Setting the mean nearest-neighbour distance of Cs2SrV4O12 (P4/mmm) by varying the strain along [001] under uniaxial stress

The aim here is to find the strain along [001] under uniaxial stress at which the mean nearest-neighbour distance of Cs2SrV4O12 (P4/mmm) comes to 1.8923 Å, within 0.0004 Å. Each step is an r2SCAN calculation run in VASP 6.6.1. Since calculations could be done at -3, -1.5, 0, +1.5 and +3 % only, the question must be answered among these values.

The search opens with a run at 0 %, which gives 1.8959 Å. At present the result is too high. We know that stretching a crystal usually moves its atoms apart, and this points towards -3 %. That setting gives 1.8921 Å. Since this is within the tolerance of the target value, the search is complete after two runs.